Question: which of 11 crystals that contain calcium has a formation energy of -2.773 eV/atom, within 0.100 eV/atom? The formation energy is calculated for one candidate at a time, with PBE in Quantum ESPRESSO.

Known volume per atom values for the candidates, from earlier calculations:

```
candidate,structure,volume per atom (Å³)
Ca8SbAsP2I4,P-1,31.681
Ca2CdGe,Fmmm,25.637
Ba7CaHf8O24,Pm-3m,14.796
CaSc2HfO6,P4/mmm,12.599
Rb2CaMgF6,Fm-3m,16.005
CaFeCoBi2,I-4m2,23.007
CaAg2P2,I4/mmm,19.394
CsCaYTe3,Cmcm,42.166
BaCaZrTiO6,F-43m,13.433
CaZnCd2O4,P3m1,16.040
SrCa3Pb12,Im-3m,31.009
```

For crystals that contain calcium, earlier results link a larger volume per atom with a higher formation energy in most cases. Candidates are picked with this in mind.

The first calculation, for CaZnCd2O4, gives -1.515 eV/atom. To bring the value down, CaSc2HfO6 is chosen (volume per atom 12.599 Å³, smaller). Result: -2.802 eV/atom. Match found. The search ends with this crystal.